## Setting the minimum optical phonon frequency of NaFeAs (P4/nmm) by variation of strain along [001] under uniaxial stress

Calculations with PET-OMat-S, performed in UPET, were used to establish at which strain along [001] under uniaxial stress the minimum optical phonon frequency of NaFeAs (P4/nmm) came to 119.6 cm⁻¹ within a tolerance of 0.4 cm⁻¹. Runs were possible only at the following settings: -2, -1, 0, +1 and +2 %.

A first calculation was carried out at 0 % and gave 123.5 cm⁻¹.

This was higher than the target. A single result did not show in which direction to move, so the calculation was repeated at −1 %, which gave 125.8 cm⁻¹.

From a linear estimate based on the last two runs, the target was expected at about +1.7 %. The next run, at +2 %, gave 119.3 cm⁻¹.

This value satisfied the tolerance set for the target, and the search finished after three runs in total.